### Target Young's modulus among crystals of four elements

Among 10 crystals of four elements, the workflow seeks one with a Young's modulus within 3 GPa of 65 GPa, calculating the Young's modulus with PBEsol in VASP for one candidate at a time. From earlier calculations, the candidates have the following values of volume per atom:

<table>
<tr><th>candidate</th><th>structure</th><th>volume per atom (Å³)</th></tr>
<tr><td>Zn3HgTe2S2</td><td>P3m1</td><td>25.067</td></tr>
<tr><td>Cs2TeBrCl5</td><td>I4mm</td><td>32.304</td></tr>
<tr><td>Mg4ZrGeO8</td><td>I-4</td><td>12.952</td></tr>
<tr><td>Nb4Fe3RuSb4</td><td>P-43m</td><td>17.567</td></tr>
<tr><td>WMoPb2O8</td><td>I-4</td><td>14.756</td></tr>
<tr><td>BeCdTeSe</td><td>Pmm2</td><td>24.816</td></tr>
<tr><td>MgMnCd2S4</td><td>Pm</td><td>23.229</td></tr>
<tr><td>Al4SbAs2P</td><td>I-4</td><td>23.709</td></tr>
<tr><td>Cd2HgTe2Se</td><td>I-4m2</td><td>32.292</td></tr>
<tr><td>AlGa2As2N</td><td>P3m1</td><td>18.339</td></tr>
</table>

In earlier results on crystals of four elements, volumes per atom and Young's moduli mostly move in opposite directions, a larger volume per atom going with a lower Young's modulus. The search relies on this.

Mg4ZrGeO8 comes first and gives 76 GPa.

The result lies above the target, so the search moves to a larger volume per atom. WMoPb2O8, at 14.756 Å³, gives 70 GPa.

Linear estimate: volume per atom of about 16.259 Å³. Nearest remaining candidate: Nb4Fe3RuSb4 (17.567 Å³), giving 213 GPa.

The result for Nb4Fe3RuSb4 moved away from the target, against the rule of thumb, so volume per atom is not all that counts. The search continues. Since the value is too high, the next candidate is Cd2HgTe2Se, whose volume per atom is larger (32.292 Å³). Result: 39 GPa.

The result lies below the target, so the search moves to a smaller volume per atom. BeCdTeSe, at 24.816 Å³, gives 63 GPa.

The search stops here, since this crystal matches 65 GPa.